# Screening films with (010) faces that contain phosphorus for a given ionisation energy

The task is to find, among 11 films with (010) faces that contain phosphorus, one whose ionisation energy is 5.474 eV to within 0.040 eV. Each candidate is calculated in turn with PBEsol in GPAW 26.7.0.

Earlier calculations provide the band gap for all candidates, listed here.

| candidate | crystal structure | film | band gap (eV) |
|---|---|---|---|
| Al4SbAs2P(010) | Cm | 8.1 Å | 0.97 |
| AlIn2Sb2P(010) | Imm2 | 11.0 Å | 0.26 |
| In4SbAsP2(010) | Cm | 6.4 Å | 0.35 |
| Sb4AsPS4(010) | Cm | 3.9 Å | 1.28 |
| Al5InAs3P3(010) | Cm | 17.9 Å | 0.85 |
| Al2GaP3(010) | Imm2 | 11.6 Å | 1.19 |
| Sr3P4(010) | Fdd2 | 12.9 Å | 0.91 |
| Ga5AsP4(010) | Cm | 7.8 Å | 1.14 |
| Al2AsP(010) | Pmc2_1 | 6.8 Å | 1.35 |
| Al2In3SbP4(010) | Cm | 4.1 Å | 1.64 |
| AlInP2(010) | Cm | 10.0 Å | 1.55 |

Earlier results for films with (010) faces that contain phosphorus suggest a trend: a larger band gap usually comes with a higher ionisation energy. The choice of candidates follows this trend. We begin with AlIn2Sb2P(010), which gives 4.531 eV. Since we are below the target, we move to a larger band gap. The candidate is Sr3P4(010) (0.91 eV), and it gives 3.317 eV. This is a reminder that band gap is only a guide. The result for Sr3P4(010) went the wrong way, and the search goes on. To bring the result up, we pick a crystal with a larger band gap, namely Al2In3SbP4(010) at 1.64 eV. The calculation gives 5.534 eV. A straight line through the last two results puts the target at a band gap of about 1.62 eV. Of the candidates left, AlInP2(010) comes nearest, with 1.55 eV, and it gives 5.483 eV. That is within the tolerance, so this crystal is the one we wanted.